### Comparing crystals that contain tin against a target maximum zone-centre phonon frequency without LO shift

Which of 12 crystals that contain tin has a maximum zone-centre phonon frequency without LO shift of 450.0 cm⁻¹, within 20.0 cm⁻¹? The maximum zone-centre phonon frequency without LO shift is calculated for one candidate at a time, with PBE in the unnamed plane-wave code.

The volume per atom of each candidate is known from earlier calculations and is listed below.

| candidate | structure | volume per atom (Å³) |
|---|---|---|
| Mg2HfSnO6 | R3 | 11.62 |
| SnPb | I-4m2 | 30.99 |
| Si2GeSn | Pm | 24.86 |
| SiGe4Sn | P3m1 | 25.22 |
| InSn | NiAs type | 29.99 |
| SnPbO3 | cubic perovskite | 14.02 |
| Sn3Se2S | Immm | 26.85 |
| Ba3Ti2SnO9 | P4/mmm | 13.51 |
| MgCdSn2O6 | R3 | 12.55 |
| SnAs2H5CI3 | Amm2 | 29.70 |
| Sn2Pb2N3F3 | Pmmm | 15.29 |
| Sn3TeS2 | P-3m1 | 27.41 |

For crystals that contain tin, earlier results suggest that the volume per atom and the maximum zone-centre phonon frequency without LO shift tend to move in opposite directions. Candidates with a larger volume per atom are therefore expected to have a lower maximum zone-centre phonon frequency without LO shift. Calculating SiGe4Sn first gives a maximum zone-centre phonon frequency without LO shift of 365.4 cm⁻¹. The result lies below the target. The next candidate therefore has a smaller volume per atom: Si2GeSn, at 24.86 Å³, which gives 438.0 cm⁻¹. This is the crystal that was sought, and no further candidates need to be checked.